## Searching among crystals of four elements for a given volume per atom

The task: find which of 11 crystals of four elements reaches a volume per atom of 23.914 Å³, within 0.500 Å³, calculating one candidate at a time with PBEsol in the unnamed code.

The mean atomic mass of each candidate is already known:

| candidate | structure | mean atomic mass (u) |
|---|---|---|
| LiCoIrSi | P3m1 | 72 |
| MnFeRhSi | F-43m | 60 |
| Y4Pt4GeSn3 | P-43m | 130 |
| TiCuAgRu | P4mm | 80 |
| Li2CdSiO4 | Pmn2_1 | 27 |
| KLiNb2O6 | R3m | 33 |
| MnIrB2P2 | P1 | 55 |
| Ni6Ir2Si3Ge | Pm | 74 |
| Sc3AgAs2Se2 | P-4m2 | 69 |
| LaYPt4Pb4 | P4mm | 184 |
| Zr2TiZn3N6 | P31m | 43 |

Among crystals of four elements, a higher mean atomic mass mostly goes with a larger volume per atom, according to earlier results. The search uses this. The first candidate is KLiNb2O6, with a volume per atom of 12.612 Å³. The value is too low, so Y4Pt4GeSn3 is tried next for its higher mean atomic mass of 130 u. It gives 23.089 Å³. That is too low, so a crystal with a higher mean atomic mass comes next: LaYPt4Pb4, with 184 u. It gives 23.806 Å³. The search therefore ends here with the crystal sought.